# Target Fermi velocity: a search among crystals of space group Immm

Among 10 crystals of space group Immm, we want one whose Fermi velocity is 6.25 ×10⁵ m/s, within 0.10 ×10⁵ m/s. The Fermi velocity is calculated for each candidate in turn, with LDA in FLEUR MaX-R8.1. The crystal structures had been relaxed beforehand with PBEsol. Each candidate's mean atomic mass is known beforehand and is listed here.

<table>
<tr><th>candidate</th><th>mean atomic mass (u)</th></tr>
<tr><td>NiCu2</td><td>61.9</td></tr>
<tr><td>VNi2</td><td>56.1</td></tr>
<tr><td>VCu2</td><td>59.3</td></tr>
<tr><td>TaCu2</td><td>102.7</td></tr>
<tr><td>ReW3</td><td>184.4</td></tr>
<tr><td>Pt2Mo</td><td>162.0</td></tr>
<tr><td>Ni2Mo</td><td>71.1</td></tr>
<tr><td>AlMo3</td><td>78.7</td></tr>
<tr><td>AuPd2</td><td>136.6</td></tr>
<tr><td>Cu2Pt</td><td>107.4</td></tr>
</table>

Within crystals of space group Immm, the Fermi velocity is mostly higher when the mean atomic mass is higher, based on earlier results. We lean on that here. For the first candidate, Ni2Mo, the Fermi velocity is 3.88 ×10⁵ m/s. Since the value is too low, we try Pt2Mo, which has a higher mean atomic mass of 162.0 u. Result: 5.40 ×10⁵ m/s. The result is below target, so a higher mean atomic mass is called for. ReW3 has 184.4 u and comes out at 6.27 ×10⁵ m/s. The search is done, since this crystal is the match. Total: three runs.